# Search among films with (111) faces for a target surface energy

Runs with PBEsol in GPAW 26.7.0 are used to find a crystal with a surface energy of 0.377 J/m², within 0.080 J/m². There are 10 films with (111) faces to choose from, and they are calculated one at a time. The following table gives the mean nearest-neighbour distance of each candidate. The values come from earlier calculations.

| candidate | crystal structure | film | mean nearest-neighbour distance (Å) |
|---|---|---|---|
| Mn3Ge(111) | Cu3Au type | 8.3 Å | 2.48 |
| MgPd3(111) | Cu3Au type | 4.5 Å | 2.73 |
| Sn(111) | fcc | 8.2 Å | 3.16 |
| Zr3Cd(111) | Cu3Au type | 5.1 Å | 2.98 |
| Sc3Al(111) | Cu3Au type | 5.1 Å | 2.93 |
| Co(111) | fcc | 10.0 Å | 2.42 |
| Cs2TeCl6(111) | Fm-3m | 18.1 Å | 2.78 |
| Te(111) | Pm-3m | 14.5 Å | 3.05 |
| Rh(111) | fcc | 19.7 Å | 2.66 |
| Co3Mo(111) | Cu3Au type | 6.1 Å | 2.47 |

The choice of candidates is guided by earlier results. For films with (111) faces, those with a larger mean nearest-neighbour distance mostly have a lower surface energy. The search starts with Zr3Cd(111). The result is 1.698 J/m². This result is too high. A crystal with a larger mean nearest-neighbour distance is therefore next. This is Sn(111), with a mean nearest-neighbour distance of 3.16 Å. It gives 0.408 J/m². The result matches the target of 0.377 J/m² within the tolerance. The search ends with this crystal.